We look for the biaxial strain in the (100) plane at which the minimum direct gap of TiO2 (Pnma) reaches 2.656 eV within 0.006 eV, and answer this with PBEsol calculations in Quantum ESPRESSO 7.5. Only the settings -1, 0, +1 and +2 % are open to calculation.

We start at +2 % and obtain 2.599 eV. A first result below the target at the outermost setting leaves only one direction open. The search therefore turns to +1 % and finds 2.652 eV. The value falls within the tolerance, and the search concludes here.